At what pressure does BaPbH6 (R-3m) have a volume per atom of 11.728 Å³, within 0.200 Å³? Calculations with PBEsol in Quantum ESPRESSO answer this. Runs exist for 0, 4, 8, 12 and 16 GPa only.

Starting at 0 GPa yields 13.054 Å³. So far the result is too high, and pressure lowers the volume per atom. The search therefore moves to 8 GPa, which gives 11.063 Å³. A straight line through the last two runs reaches the target at about 5.3 GPa. The nearest available setting is 4 GPa, which gives 11.857 Å³. Here the result is close enough to 11.728 Å³ to fall within the tolerance, which ends the search.